Locating a target formation energy within crystals that contain magnesium

Objective: identify which of 9 crystals that contain magnesium has a formation energy of −1.23 eV/atom, within 0.04 eV/atom. The formation energy is calculated for one candidate at a time with r2SCAN+D3(BJ) in VASP 6.6.1.

The candidates and their mean nearest-neighbour distance, as obtained in earlier calculations:

| candidate | mean nearest-neighbour distance (Å) |
|---|---|
| Mg2PI (R3m) | 2.530 |
| MgCd5Se3S3 (P3m1) | 2.549 |
| BaMg2Bi2 (P-3m1) | 3.071 |
| MgTiSe3 (P4mm) | 2.437 |
| Mg2In2Te2O3 (P-3m1) | 2.281 |
| Mg3Sb2 (P-3m1) | 2.861 |
| MgSe2 (CdI2 type) | 2.661 |
| Mg3TeSe2 (Cmc2_1) | 2.597 |
| MgH2O2 (P-3m1) | 1.186 |

Selection rule, valid for crystals that contain magnesium: a larger mean nearest-neighbour distance mostly indicates a higher formation energy, according to earlier results.

1. For Mg3Sb2, the first crystal calculated, the formation energy comes out as −0.48 eV/atom.
2. Above target. Selecting a smaller mean nearest-neighbour distance: Mg2In2Te2O3, mean nearest-neighbour distance 2.281 Å, result −1.45 eV/atom.
3. Linear estimate: target at mean nearest-neighbour distance ≈ 2.413 Å. Nearest remaining candidate: MgTiSe3, mean nearest-neighbour distance 2.437 Å. Result: −0.97 eV/atom.

Search terminated without result. From the results so far and the search rule, the sought crystal should have a mean nearest-neighbour distance between 2.281 Å and 2.437 Å. None of the untried candidates falls in this interval. Closest value obtained: −1.45 eV/atom, for Mg2In2Te2O3.